We calculate the formation energy of 11 crystals that contain zinc one by one with MACE-MPA-0 in MACE until one lands within 0.0500 eV/atom of -0.3214 eV/atom.

Earlier calculations give the volume per atom of each candidate, as listed below.

\begin{tabular}{lr}
\hline
candidate & volume per atom (Å³) \\
\hline
ZnSnO2 (P4/mmm) & 13.806 \\
ZnAlNO (Pca2\_1) & 11.358 \\
Zn3Pd3GeSn (Pm) & 15.979 \\
Mg6Zn2BN (P4/mmm) & 16.739 \\
ZnCu2O3 (Pmmn) & 10.804 \\
ZnSn3O4 (P4/mmm) & 18.254 \\
ZnCd3SeS3 (Amm2) & 25.589 \\
ZnHgS2 (P-6m2) & 23.471 \\
ZnAl2SnO6 (P-6m2) & 11.650 \\
Zn3Te2Se (P-3m1) & 22.281 \\
ZnCd2O3 (Immm) & 12.442 \\
\hline
\end{tabular}

Among crystals that contain zinc, those with a larger volume per atom mostly have a higher formation energy, according to earlier results. We use this to choose the next candidate.

Starting with Mg6Zn2BN, we obtain -0.0425 eV/atom. That is too high, so the next candidate has a smaller volume per atom: ZnSnO2, at 13.806 Å³. It gives -0.9357 eV/atom. From the last two results, a linear estimate gives a volume per atom of about 15.823 Å³. The closest candidate left is Zn3Pd3GeSn (15.979 Å³), which gives -0.3190 eV/atom. The result lies within the tolerance, so this is the crystal we look for, found after three runs.